You vary the biaxial strain in the (001) plane for Al8Se5S3 (Pm) until its minimum direct gap comes to 1.040 eV within 0.008 eV. The calculations run in the unnamed plane-wave code with PBE+D3(BJ). For this task, you pick your runs from 0, +0.8, +1.6 and +2.4 % and from nothing else.

Run one uses +1.6 % and returns 1.094 eV.

That is too high, and one run does not show which way to go, so the second run uses +0.8 %. It gives 1.146 eV.

Drawing a straight line through the last two results puts the target near +2.43 %. The run at +2.4 %, the nearest setting, gives 1.042 eV.

With this result the search is complete.